Which of 11 films that contain germanium has a work function of 3.839 eV, within 0.040 eV? To find out, the work function is calculated with PBEsol in GPAW, one candidate at a time. The following table lists the mean nearest-neighbour distance of the candidates, known from earlier calculations.

| candidate | crystal structure | film | mean nearest-neighbour distance (Å) |
|---|---|---|---|
| Hf2Ge(101) | I4/mcm | 4.1 Å | 2.765 |
| Pd2W5Si5Ge3(100) | – | 8 Å, Pd at the surface | 2.581 |
| MoSiGe(010) | Fdd2 | 8.8 Å | 2.493 |
| Co2NiGe(110) | Heusler | 7.9 Å | 2.399 |
| NiPtGe2(100) | Pmn2_1 | 7.2 Å | 2.383 |
| Ni2SiGe(010) | Pmc2_1 | 11.2 Å | 2.283 |
| SrPd2Ge2(100) | I4/mmm | 6.6 Å | 2.607 |
| Ti2WGe6(001) | C222 | 20.1 Å | 2.609 |
| Ti2SiGe(100) | Pmn2_1 | 5.5 Å | 2.484 |
| WSiGe(100) | C2/m | 12.4 Å | 2.591 |
| GeSb(001) | rock salt | 11.4 Å | 2.739 |

Among films that contain germanium, a larger mean nearest-neighbour distance has mostly gone with a smaller work function in earlier results, and the search uses this to pick candidates.

The first candidate is Ti2WGe6(001), with a work function of 3.993 eV. Since the result is too high, the search turns to GeSb(001), whose mean nearest-neighbour distance is larger at 2.739 Å. Its result is 4.633 eV. Contrary to the rule of thumb, GeSb(001) lands further from the target, a sign that mean nearest-neighbour distance alone does not decide the outcome. We go on. Since the result is too high, the search turns to Hf2Ge(101), whose mean nearest-neighbour distance is larger at 2.765 Å. Its result is 3.830 eV. This crystal meets the target, and the search stops here.